The aim is to find the biaxial strain in the (001) plane at which BaSrTi2O6 (P4/mmm) has a mean nearest-neighbour distance of 2.141 Å, within 0.001 Å. The runs were made with PET-OMat-S in UPET. Runs are possible at -0.8, 0, +0.8 and +1.6 %, and not at any setting in between.

The result of the first run, at 0 %, is 2.146 Å.

Here the value is too high, and stretching a crystal usually moves its atoms apart. This points to -0.8 % as the next setting, which yields 2.141 Å.

This is close enough to the target to fall within the tolerance, and the search finishes with two runs.